### The share of Cd replaced by Zn required for a prescribed mean nearest-neighbour distance in CdAu (R-3m)

This search targets a mean nearest-neighbour distance of 2.898 Å (within 0.009 Å) for CdAu (R-3m) by varying the share of Cd replaced by Zn. All runs use AM05 in SIESTA. I could only run calculations at 0, 25, 50, 75 and 100 %, so the answer is restricted to these settings.

I begin at 75 %, where I find 2.776 Å. The value lies below the target. With only one point I cannot tell the direction, so I try 25 % next and obtain 2.866 Å. Following a straight line through the last two runs, the target should lie near 7 %. The nearest available setting, 0 %, gives 2.897 Å. This matches the target of 2.898 Å within the tolerance, so I stopped the search after three runs.

Below, the runs appear in the order of their execution.

| share replaced (%) | mean nearest-neighbour distance (Å) |
|---|---|
| 75 | 2.776 |
| 25 | 2.866 |
| 0 | 2.897 |